### Finding the share of Bi replaced by Sb that gives Bi3As5Te6 (Pm) a target lattice parameter a

At which share of Bi replaced by Sb does the lattice parameter a of Bi3As5Te6 (Pm) come to 7.21 Å, within 0.01 Å? This was determined from MACE-MPA-0 calculations in MACE. Calculations can be carried out at 0, 33.3, 66.7 and 100 % only.

Starting at 0 %, the result is 7.32 Å.

66.7 % was taken next, giving 7.26 Å. This follows because the first run, made at an extreme setting, was too high, so only settings on one side were left.

The direction was correct but the step was too short. At 100 %, further along, 7.21 Å is obtained.

With this, the tolerance is satisfied and the search was stopped.

For reference, the complete set of runs is given below, in the order in which they were performed.

| share replaced (%) | a (Å) |
|---|---|
| 0 | 7.32 |
| 66.7 | 7.26 |
| 100 | 7.21 |